To find the biaxial strain in the (001) plane that brings the volume per atom of AlGa2P3 (I-4m2) to 21.00 Å³ (within 0.03 Å³), I ran a series of SevenNet-l3i5 calculations in SevenNet. For this I'm restricted to runs at 0, +1, +2 and +3 %.

First I tried 0 %. That gives 20.80 Å³.

The result so far is too low, and stretching a crystal usually gives it more volume. That points to +2 %, and the run there gave 21.18 Å³.

A straight line through the last two runs reaches the target at about +1.1 %. The nearest setting I can use is +1 %, which gives 21.00 Å³.

That falls inside the tolerance, and the search took three runs in total.